# Adjustment of share of Ga replaced by Sc to reach the required bulk modulus of AlGa3In2N6 (Cm)

The task was to find the share of Ga replaced by Sc at which the bulk modulus of AlGa3In2N6 (Cm) reached 139.6 GPa, within 2.0 GPa. This was determined with SevenNet-l3i5 calculations in SevenNet. The available runs covered 0, 33.3, 66.7 and 100 %, and nothing in between or beyond.

Run one was done at 0 % and gave 156.8 GPa. The initial setting was at one end of the range, and the result was too high. All remaining candidates lay on one side of it. The next run used 66.7 % and gave 140.7 GPa. This was within the tolerance, and the search ended after two runs.